A band gap of 1.20 eV is wanted, within 0.05 eV. The candidates are 10 crystals of space group Cm. Each is calculated in turn, with LDA in FLEUR MaX-R8.1. For the structures, an earlier relaxation with PBEsol was used. The table below gives the known mean atomic mass of every candidate.

| candidate | mean atomic mass (u) |
|---|---|
| GaInN2 | 53 |
| ScGaInN3 | 45 |
| Sc2AlInN4 | 36 |
| Cd4Te2SeS | 102 |
| Zn3SnO4 | 47 |
| Sc3AlIn2N6 | 40 |
| ScInN2 | 47 |
| YSc3GaN5 | 36 |
| WSiGe | 95 |
| BaSr2CdSiGe4 | 83 |

The choice is guided by earlier results for crystals of space group Cm. In these, a higher mean atomic mass mostly went with a smaller band gap.

A first calculation is made for Sc3AlIn2N6. It gives 0.59 eV.

Too low a value is found. Next comes Sc2AlInN4, whose mean atomic mass is lower, at 36 u. The result is 1.22 eV.

This is the crystal that was looked for, and the search ends.